Worked example: choosing from crystals of space group I-4 by minimum direct gap

Worked exercise: from a list of 9 crystals of space group I-4, identify one with a minimum direct gap of 3.821 eV, give or take 0.200 eV. The calculations use GLLB-SC in GPAW 26.7.0 and are done one by one. Before these calculations were made, each structure was relaxed using PBEsol.

We start from the following table, which gives the known mean atomic mass of each candidate.

| candidate | mean atomic mass (u) |
|---|---|
| Y2WSiO8 | 43.1 |
| LiZnPO4 | 23.9 |
| WMoPb2O8 | 68.5 |
| AlInCu2Se4 | 73.1 |
| Ga2CdS4 | 54.3 |
| AlGaCdTe4 | 102.8 |
| K2BaGeO4 | 44.0 |
| ZnIn2Se4 | 87.3 |
| LiH2N | 5.7 |

We are guided by earlier results for crystals of space group I-4: within this group, a higher mean atomic mass mostly goes with a smaller minimum direct gap.

We begin with LiH2N, and its minimum direct gap is found to be 6.537 eV.

Since the value is too high, we choose Y2WSiO8, with a higher mean atomic mass of 43.1 u, and obtain 5.122 eV.

A straight line through the last two results puts the target at a mean atomic mass of about 77.5 u. Of the candidates left, AlInCu2Se4 (73.1 u) comes nearest, and it gives 1.366 eV.

The straight line through the last pair of results reaches the target at a mean atomic mass of about 53.5 u. We therefore take Ga2CdS4, whose mean atomic mass is 54.3 u, and find 3.853 eV.

That matches the target of 3.821 eV, so this crystal is the one sought.